Our aim was to identify, among 10 crystals of space group C2/m that contain oxygen, a crystal with a volume per atom of 19.1 Å³ to within 0.3 Å³. Each candidate's volume per atom was calculated in turn with PBEsol in VASP.

The mean atomic mass of every candidate is already known and is listed in the table below.

```
candidate   mean atomic mass (u)
CdCu2SnO4                     53
LiInCo2O4                     38
NaLa3Au2O6                    77
LiInO                         46
Zr3Ti2O10                     35
BaZr2O5                       50
La4InCuO8                     62
MgTa2O6                       54
Mg2ZnO3                       27
MgZn4O5                       37
```

Among crystals of space group C2/m that contain oxygen, a higher mean atomic mass has generally gone together with a larger volume per atom in earlier results, so the search was steered accordingly.

We began with MgTa2O6 and obtained a volume per atom of 12.3 Å³. The result was too low. We therefore chose a candidate with a higher mean atomic mass, NaLa3Au2O6 with 77 u, and obtained 19.1 Å³. That matches the target of 19.1 Å³, and the search was complete.